Among 8 crystals with the antifluorite structure, we look for a lattice parameter a of 7.40 Å, within 0.09 Å. One candidate at a time, PBE calculations in the unnamed plane-wave code give the lattice parameter a. For each candidate we already know the mean atomic mass, as listed below.

\begin{tabular}{lr}
\hline
candidate & mean atomic mass (u) \\
\hline
Rb2S & 67.67 \\
Li2Se & 30.95 \\
Na2S & 26.01 \\
Mg2Ge & 40.41 \\
Na2Te & 57.86 \\
Li2O & 9.96 \\
K2S & 36.75 \\
Cu2O & 47.70 \\
\hline
\end{tabular}

Earlier results for crystals with the antifluorite structure show that those with a higher mean atomic mass mostly have a larger lattice parameter a. We use this to guide the choice.

1. The first candidate is Mg2Ge, and its lattice parameter a comes out as 6.42 Å.
2. We need a higher result, so we take Na2Te, with a higher mean atomic mass of 57.86 u. The calculation gives 7.33 Å.

This crystal meets the target of 7.40 Å, so the search ends after two runs.